### Which biaxial strain in the (001) plane gives AlInP2 (P-4m2) the mean nearest-neighbour distance we want?

For AlInP2 (P-4m2), which biaxial strain in the (001) plane gives a mean nearest-neighbour distance of 2.408 Å, within 0.001 Å? I find out by running LDA calculations in the unnamed code. Keep in mind that the calculations cover just -0.8, 0, +0.8 and +1.6 %. Values in between were not computed.

My first run, at 0 %, gives 2.402 Å. The current result is too low. I use the fact that stretching a crystal usually moves its atoms apart to choose the side, and run +1.6 %. The result is 2.414 Å. The linear estimate from the last two runs is about +0.80 %. I use +0.8 %, the nearest available setting, which gives 2.408 Å. That is close enough to 2.408 Å, and the search ends.